The aim is to identify, among 8 crystals of space group C222, one with a density of states near the Fermi level of 0.464 states/eV per atom (within 0.003 states/eV per atom), calculating candidates one after another with LDA in FLEUR MaX-R8.1. For every crystal, the structure entering these calculations had first been relaxed with PBEsol.

The table that follows gives the mean atomic mass of each candidate, known in advance.

| candidate | mean atomic mass (u) |
|---|---|
| AuSn8Sb | 126.84 |
| NiAuSn8 | 120.53 |
| SiGeSn2 | 84.53 |
| AuPdBi4Sb4 | 162.63 |
| AgAuSn8 | 125.45 |
| AuPdSn4Sb4 | 126.53 |
| Y2FeCo3B4 | 45.37 |
| SiGePb2 | 128.78 |

Among crystals of space group C222, a higher mean atomic mass has mostly gone with a higher density of states near the Fermi level in earlier results, and the choice of candidates follows this trend.

To begin, AuPdSn4Sb4 is taken, giving a density of states near the Fermi level of 0.472 states/eV per atom. The value lies above the target. The search therefore moves to NiAuSn8, whose mean atomic mass of 120.53 u is lower, and obtains 0.397 states/eV per atom. Since the value falls short, a candidate with a higher mean atomic mass comes next. That is AgAuSn8 (125.45 u), which gives 0.463 states/eV per atom. Because this result lies within the tolerance, this crystal is the one sought, identified after three runs.